# A screen of crystals that contain indium by band gap

The task is to find, among 12 crystals that contain indium, one with a band gap of 0.63 eV, to within 0.10 eV. Each candidate is calculated separately with LDA in SIESTA. The crystal structures were relaxed beforehand with r2SCAN, a different method from the one used for the values here. The following table gives the known mean atomic mass of every candidate.

```
candidate          mean atomic mass (u)
Na3In2CoO6 (C2/m)                  37.8
GaIn2AsP2 (Cc)                     72.7
Sc3In4BN8 (P3m1)                   44.8
InAg2AuPd (R3m)                   126.8
Sc2AlInN4 (C2/m)                   36.0
KLi2InF6 (Fm-3m)                   28.2
Ga4In4As7P (Pm)                    80.8
NaIn2AgSe4 (Pc)                    84.5
InAu3Sb2 (I4/mmm)                 158.2
Al2GaInO6 (Cm)                     33.5
Sc2AlInO6 (Cm)                     32.8
In2TeS (Fmmm)                      97.3
```

To choose among the candidates, we use what earlier results for crystals that contain indium show: a higher mean atomic mass mostly comes with a smaller band gap. The first calculation, for KLi2InF6, gives a band gap of 4.34 eV. Because this is too high, we try InAg2AuPd, which has a higher mean atomic mass (126.8 u), and obtain 0.00 eV. A straight line through the last two results puts the target at a mean atomic mass of about 112.5 u. Of the candidates left, In2TeS comes nearest (97.3 u), and it gives 0.00 eV. Because this is too low, we try Ga4In4As7P, which has a lower mean atomic mass (80.8 u), and obtain 0.00 eV. The result falls short, and the next choice is GaIn2AsP2, whose mean atomic mass of 72.7 u is lower. It yields 0.43 eV. The value is too low. A lower mean atomic mass should help, so Sc3In4BN8 (44.8 u) is next. Its result is 0.56 eV. That is within the tolerance of the target, and this crystal is the one we wanted.